### Which of the sheets that contain niobium has the desired density of states near the Fermi level

The aim of this search is to find which of 9 sheets that contain niobium has a density of states near the Fermi level of 0.93 states/eV per atom, within 0.03 states/eV per atom. The density of states near the Fermi level is calculated with rev-vdW-DF2 in VASP for one candidate at a time.

The following table collects the mean nearest-neighbour distance of every candidate, taken from earlier calculations.

| candidate | form | mean nearest-neighbour distance (Å) |
|---|---|---|
| Nb2PdS6 | single layer | 2.4077 |
| NbW3S8 | single layer | 2.4211 |
| NbW3Se4S4 | single layer | 2.4613 |
| Nb2PdSe3S3 | 2 layers | 2.4523 |
| NbSnS4 | single layer | 2.5022 |
| NbS2 | turned 180°, S over a hollow | 2.4756 |
| TaNbPdS6 | 2 layers | 2.4087 |
| NbSe2 | 2 layers | 2.6057 |
| NbWTe2S2 | 2 layers | 2.5358 |

The choice was guided by a trend seen in earlier results for sheets that contain niobium, namely that a larger mean nearest-neighbour distance mostly comes with a higher density of states near the Fermi level. The search begins with NbW3S8, for which the calculation gives 0.35 states/eV per atom. This is too low, so a crystal with a larger mean nearest-neighbour distance is tried next: NbWTe2S2, whose mean nearest-neighbour distance is 2.5358 Å. It gives 0.75 states/eV per atom. The last two results define a straight line that reaches the target at a mean nearest-neighbour distance of about 2.5874 Å. Of the candidates not yet calculated, NbSe2 (2.6057 Å) is closest, and its result is 0.91 states/eV per atom. This crystal therefore meets the target of 0.93 states/eV per atom, and no further candidates need to be examined.